**On the choice of biaxial strain in the (010) plane for a given volume per atom of HfTiO4 (Pmn2_1)**

The question addressed is which biaxial strain in the (010) plane brings the volume per atom of HfTiO4 (Pmn2_1) to 17.69 Å³, within 0.04 Å³. Answers are obtained from PBEsol calculations carried out in VASP. Within this study, a crystal can be evaluated at -3.6, -2.4, -1.2 and 0 % only.

A first calculation is made at 0 % and returns 18.53 Å³. The result up to this point is too high. Given that stretching a crystal usually gives it more volume, the setting -2.4 % is examined next. It gives 17.98 Å³.

The last two results, joined by a straight line, point to about -3.7 %. Calculation at the nearest available setting, -3.6 %, returns 17.71 Å³. This agrees with the target of 17.69 Å³ within the tolerance, and the search ends after three runs.

The following table summarises all runs in the sequence in which they were performed.

```
strain (%)  volume per atom (Å³)
0                          18.53
-2.4                       17.98
-3.6                       17.71
```